We ask at which biaxial strain in the (001) plane the density of HfTi3N4 (C2/m) reaches 7.69 g/cm³, within 0.03 g/cm³. We answer this with r2SCAN calculations in VASP. Calculations are available only at 0, +1.5, +3 and +4.5 %.

At 0 %, the first calculation yields 7.78 g/cm³. The result to date is too high. The next step follows from the fact that stretching a crystal usually lowers its density. Setting +1.5 % gives 7.62 g/cm³. Between 0 % and +1.5 %, two neighbouring settings, the result passes the target of 7.69 g/cm³. Both results lie outside the tolerance. With 7.62 g/cm³, +1.5 % is the closer of the two. The target would be reached at roughly +0.8 % on a straight line.